# Search among crystals that contain selenium for a given effective electron mass

Target: an effective electron mass of 0.263 mₑ within 0.020 mₑ. Candidates: 14 crystals that contain selenium. Calculations: r2SCAN, VASP, one at a time.

Band gap of the candidates, from earlier calculations:

```
candidate             band gap (eV)
ZnAl4CdSe8 (C2)                2.73
ZnCd2HgSe4 (Pm)                0.64
AlCdCuHgSe4 (I-4)              0.44
Zn3Cd6HgTe8Se2 (C2)            0.93
ZnSiPbSe4 (I-4)                1.29
Na6ZnSe2S2 (Cmc2_1)            2.46
Zn5TeSe4 (I-4m2)               1.58
InAgSe2 (I-42d)                0.37
ScCu3Se3 (R-3)                 1.04
InAgSeS (I2_12_12_1)           0.62
La2Se2S (P-3m1)                2.16
AlIn3Ag4Se8 (C2)               0.67
Mg3Zn2Cd4Se9 (Cm)              1.69
In2Se2S (Cm)                   0.65
```

For crystals that contain selenium, earlier results indicate that band gap and effective electron mass mostly rise together: a larger band gap usually means a larger effective electron mass. The next candidate is picked on this basis. Starting with Mg3Zn2Cd4Se9, the effective electron mass comes out as 0.138 mₑ. The result falls short of the target. Next: Na6ZnSe2S2, whose band gap is larger (2.46 eV). Result: 0.269 mₑ. This crystal is the one sought, and the search ends.